### Screening crystals that contain selenium for a target density

Using the unnamed code with r2SCAN+D3(BJ)-ATM, we screen 11 crystals that contain selenium one by one for a density of 4.47 g/cm³ within 0.10 g/cm³.

The table gives the known mean atomic mass of every candidate.

| candidate | structure | mean atomic mass (u) |
|---|---|---|
| WMoSe2S2 | P-6m2 | 83.6 |
| Ga2SeS | Cm | 62.6 |
| In2SeS | P3m1 | 85.2 |
| MgHg2SeS2 | P3m1 | 94.8 |
| Ga4Cu2P2SeS3 | C2 | 53.6 |
| H3SeC4 | P2_1/c | 16.3 |
| W2SeS3 | C2/m | 90.5 |
| Ti2SeS | P-6m2 | 51.7 |
| Zn3Hg3Se2S4 | P1 | 90.3 |
| ZrHf2Se6 | R-3 | 102.4 |
| MgZn3Se4 | Cm | 67.0 |

Among crystals that contain selenium, a higher mean atomic mass has mostly gone with a higher density in earlier results, and this guides the search.

ZrHf2Se6 is tried first, with a density of 6.66 g/cm³. The result exceeds the target. Next is Ga2SeS, with a lower mean atomic mass of 62.6 u, which yields 4.47 g/cm³. With this result, the crystal matching 4.47 g/cm³ is found.